At which thickness of a film with (110) faces does the band gap of ZnO (zinc blende) reach 1.33 eV, within 0.02 eV? We answer this with PBEsol calculations in VASP. Runs can be performed at 4.8, 6.4, 8.1 and 9.7 Å, but not at any intermediate setting.

We start at 9.7 Å, which gives 1.12 eV.

A value that is too low at an end setting leaves only one direction open. Moving that way, we try 6.4 Å next and find 1.33 eV. The result falls within the tolerance, and no further runs are needed.